A target bulk modulus among crystals of 5 elements

Which of 10 crystals of 5 elements has a bulk modulus of 49.25 GPa, within 7.00 GPa? The bulk modulus is calculated with PET-OMAD-S in UPET 0.3.1 for one candidate at a time. The volume per atom of the candidates, as obtained in earlier calculations, is summarised in the following table.

| candidate | volume per atom (Å³) |
|---|---|
| Al3GaInB3N8 (Pm) | 9.24 |
| La2Al2Au6SiSn (C2/m) | 19.93 |
| Al3Ga5InSb3As6 (P31m) | 25.23 |
| TiTa2WSi4Ge4 (C222) | 14.71 |
| ZnCu4HgSi2Se8 (C2) | 21.43 |
| Al2GaInB2Sb6 (C2) | 25.69 |
| Mg4Si2GeSnN8 (P1) | 11.70 |
| Al3Ga2Sb2As2P (Cm) | 24.53 |
| ZrHfTi2Nb2N6 (P3m1) | 10.47 |
| Cd4Hg4TeSe4S3 (R3m) | 27.83 |

For crystals of 5 elements, earlier results indicate that the volume per atom and the bulk modulus mostly move in opposite directions: a larger volume per atom tends to accompany a smaller value of bulk modulus. The choice of candidates follows this.

The search starts with Al3Ga2Sb2As2P, whose bulk modulus comes out as 60.00 GPa. This result is too high, so the next candidate has a larger volume per atom: Al3Ga5InSb3As6, with 25.23 Å³. It gives 57.50 GPa. The result lies above the target. The search therefore moves to Al2GaInB2Sb6, whose volume per atom is larger at 25.69 Å³, and obtains 60.04 GPa. Contrary to the rule of thumb, Al2GaInB2Sb6 lies further from the target than the previous candidate. Other factors besides the volume per atom evidently matter, and the search goes on. To bring the value down, the next candidate is Cd4Hg4TeSe4S3, with a larger volume per atom of 27.83 Å³. Its result is 51.44 GPa. This is the crystal that was looked for, and the search ends.